To find the biaxial strain in the (100) plane at which the volume per atom of ScAlN2 (P4/mmm) is 9.80 Å³, within 0.02 Å³, I ran a series of calculations with PET-OMAD-S+D3(BJ) in UPET 0.3.1. The settings open to us are -0.8, 0, +0.8 and +1.6 %, and no other values can be run.

The first run, at 0 %, gave 9.67 Å³. Since the value was too low and stretching a crystal usually gives it more volume, the sensible next step was +0.8 %. It gave 9.80 Å³. Since this lies within the tolerance, the search was complete after two runs.